**Finding the share of Se replaced by Te that gives WSe2 (P6_3/mmc) the wanted mean nearest-neighbour distance**

We want the share of Se replaced by Te at which WSe2 (P6_3/mmc) has a mean nearest-neighbour distance of 2.72 Å, to within 0.01 Å. To find it we run r2SCAN+rVV10 in the unnamed code at several settings. Calculations can be done at 0, 12.5, 62.5, 75 and 100 %, and at no other setting.

A first calculation at 75 % yields 2.63 Å.

Too low, but one point says nothing about the direction. A second run at 12.5 % gives 2.55 Å.

Going the other way this time, we run at 100 % and obtain 2.72 Å.

This is close enough to the target of 2.72 Å, and the search stops after three runs.

The table below collects every run mentioned so far, kept in the order it was carried out.

```
share replaced (%),mean nearest-neighbour distance (Å)
75,2.63
12.5,2.55
100,2.72
```